This memo records a search among 16 crystals of space group P-3m1 for a mean nearest-neighbour distance of 2.6397 Å within 0.0300 Å, calculating one candidate at a time with PBEsol in GPAW. For guidance, the already known mean atomic mass of the candidates is tabulated below.

\begin{tabular}{lr}
\hline
candidate & mean atomic mass (u) \\
\hline
CuAg2Br3 & 86 \\
SrMn2As2 & 69 \\
Zr2SN2 & 49 \\
Ga4In2Au3 & 122 \\
Ru3Mo2 & 99 \\
Ni6Cu2AuSn3 & 86 \\
TiAlWC & 68 \\
Sr2CaHg3 & 136 \\
BaMg2As2 & 67 \\
Ta2NbC3 & 82 \\
MgZn2O3 & 34 \\
Mg2TiO4 & 23 \\
ZnPb2TeSe2 & 128 \\
Y2SO2 & 48 \\
Ga3Ni2 & 65 \\
TiAlMoC & 46 \\
\hline
\end{tabular}

The choice of candidate follows a trend seen in earlier results for crystals of space group P-3m1. There, a higher mean atomic mass mostly comes with a larger mean nearest-neighbour distance.

1. Candidate 1: ZnPb2TeSe2. Result: 2.9105 Å.
2. To bring the value down, a crystal with a lower mean atomic mass is taken: Ru3Mo2, at 99 u. Its result is 2.6567 Å.

The target of 2.6397 Å is met by this crystal, and the search stops here.